**Strain along [0001] under uniaxial stress needed for a target mean nearest-neighbour distance of AlB2P3 (P3m1)**

For AlB2P3 (P3m1), the mean nearest-neighbour distance depends on the strain along [0001] under uniaxial stress. Runs with PBE in VASP 6.6.1 find the strain along [0001] under uniaxial stress that gives 2.0292 Å, within 0.0009 Å. Calculations can be done at -1, -0.5, 0, +0.5 and +1 % and at no other setting.

Start at +1 %. The run gives 2.0428 Å.

The value is too high. We know that stretching a crystal usually moves its atoms apart. So we move to 0 %. The result is 2.0336 Å.

The last two runs define a straight line. It meets the target near −0.48 %. The closest setting is −0.5 %, which gives 2.0292 Å.

At −0.5 %, the result is 2.0292 Å. The target is met after three runs.